We look for the biaxial strain in the (001) plane that brings the volume per atom of Ba2LaTaO6 (C2/m) to 15.831 Å³, allowing a deviation of 0.030 Å³. Each run uses PBEsol in GPAW. Calculations can only be carried out at the following settings: -2, -1, 0, +1 and +2 %.

The search begins with a run at +2 %, which gives 16.287 Å³.

It is known that stretching a crystal usually gives it more volume. Since the value so far is too high, this points the search toward 0 %, and that setting gives 15.970 Å³.

The linear estimate from the last two runs is about -0.9 %. The closest setting we can use is -1 %, and there the result is 15.819 Å³.

No more runs are needed, since this result is within the tolerance of the target.

Here are all the runs in the sequence in which they were done.

```
strain (%)  volume per atom (Å³)
2                         16.287
0                         15.970
-1                        15.819
```